# Tuning the density of TaPt3 (Pmmn) by adjusting the biaxial strain in the (001) plane

For TaPt3 (Pmmn), the aim is a density of 21.13 g/cm³ within 0.03 g/cm³. The biaxial strain in the (001) plane is varied, and each setting is calculated with PBEsol in VASP 6.6.1. The calculations are restricted to the following settings: -3, -2, -1 and 0 %.

We begin at 0 %, which yields 20.70 g/cm³. Because stretching a crystal usually lowers its density, a result that is too low tells us which side of the range to try next. We therefore choose -2 % and obtain 21.15 g/cm³. This is within the tolerance of the target, so the search ends here. For reference, interpolation between the runs gives about -1.91 % as the setting for exactly 21.13 g/cm³.